## Screening crystals that contain selenium for a target effective hole mass

We search 16 crystals that contain selenium for an effective hole mass of 0.89 mₑ, allowing 0.03 mₑ. The candidates are calculated one after another with LDA, using FLEUR MaX-R8.1. Before these calculations, the structures had been relaxed with PBE+D3(BJ). Earlier calculations give the minimum direct gap of each candidate, as listed in the table below.

| candidate | structure | minimum direct gap (eV) |
|---|---|---|
| Sc2Te2Se | R3m | 0.96 |
| HfPtSe2S2 | P2/m | 0.57 |
| Mo2SeS3 | P3m1 | 1.33 |
| ZrSeS | P3m1 | 1.12 |
| MoSe2 | P6_3/mmc | 1.46 |
| HgPbSe2 | R3m | 0.72 |
| Sn3SeS5 | P3m1 | 1.00 |
| MoSe2 | R3m | 1.54 |
| MoSeS | R3m | 1.67 |
| MoTeSe | P-6m2 | 0.70 |
| PtSn2SeS5 | Cm | 1.04 |
| MoSeS | P-3m1 | 1.58 |
| WSe2 | P6_3/mmc | 1.56 |
| In4SeS3 | P3m1 | 0.42 |
| MoTeSe | P6_3mc | 1.29 |
| WMoTe2Se2 | P-6m2 | 0.58 |

Among crystals that contain selenium, a larger minimum direct gap mostly goes with a larger effective hole mass, according to earlier results. We use this to choose the next candidate.

First, Sn3SeS5 is calculated. The result is 0.54 mₑ.

This is too low, so the next candidate should have a larger minimum direct gap: MoSe2 (R3m), with 1.54 eV. It gives 0.88 mₑ.

Its value matches the target of 0.89 mₑ within the tolerance, and the search stops after two runs.